For Al2SiO5 (P-1), the pressure giving a lattice parameter a of 5.541 Å (within 0.002 Å) is determined by PBEsol calculations in VASP 6.6.1. Calculations are available only at 0, 1.5, 3 and 4.5 GPa.

A first run at 0 GPa gives 5.587 Å. The value so far is too high. Since pressure usually shortens the lattice parameters, the next setting is 3 GPa, which gives 5.555 Å. By linear estimate from the last two runs, the target lies at about 4.3 GPa. The run at 4.5 GPa, the nearest setting available, gives 5.541 Å. The result meets the target of 5.541 Å within tolerance, so the search stops here, after three runs.

All runs so far, in chronological order:

\begin{tabular}{lr}
\hline
pressure (GPa) & a (Å) \\
\hline
0 & 5.587 \\
3 & 5.555 \\
4.5 & 5.541 \\
\hline
\end{tabular}